The task is to find, among 9 crystals that contain aluminium, one with a formation energy of −0.315 eV/atom, give or take 0.020 eV/atom. Each candidate is calculated in turn with PBE in VASP.

Earlier calculations already give the mean nearest-neighbour distance of each candidate. The table below lists them.

```
candidate,structure,mean nearest-neighbour distance (Å)
Al8As7P,Cm,2.46
Ti3AlGe2,P6_3/mmc,2.59
Ti3Al2Cu,P2/m,2.71
Al2Ga2InAsP4,Cm,2.41
Al2CuAgSe2S2,P1,2.35
ScAlIn2O6,P4/mmm,2.05
Ti4Al2BiSb,Pmmm,2.85
Al8Co4Ni2PtRh,I4/mmm,2.50
Al3In2SbAs4,R3m,2.53
```

For crystals that contain aluminium, the mean nearest-neighbour distance and the formation energy tend to rise together. Earlier results show that a larger mean nearest-neighbour distance mostly means a higher formation energy. The search follows that hint. Starting with Ti4Al2BiSb, we get −0.182 eV/atom. The result is too high. The next pick is Ti3Al2Cu, with a smaller mean nearest-neighbour distance of 2.71 Å. It returns −0.291 eV/atom. A straight line through the last two results puts the target at a mean nearest-neighbour distance of about 2.68 Å. Of the candidates left, Ti3AlGe2 comes nearest, at 2.59 Å. It gives −0.284 eV/atom. With Ti3AlGe2, the value went the wrong way. The mean nearest-neighbour distance clearly does not tell the whole story. We continue. As the result exceeds the target, the next candidate has a smaller mean nearest-neighbour distance. This is Al3In2SbAs4, at 2.53 Å, which gives −0.302 eV/atom. That makes this crystal the answer. It took four runs to find it.